Target: a lattice parameter a of 3.5537 Å for Zr2SN2 (P-3m1), within 0.0020 Å. Setting to vary: pressure. Each value is calculated with WC in Quantum ESPRESSO 7.5. Runs are possible only at 0, 2, 4 and 8 GPa.

First run: 0 GPa. Result: 3.5980 Å. The current result is too high. We know that pressure usually shortens the lattice parameters. So we move to 2 GPa. The result there is 3.5860 Å. Draw a straight line through the last two points. It hits the target near 7.4 GPa. The next run is at 8 GPa and gives 3.5535 Å. That is close enough to 3.5537 Å. We stop here.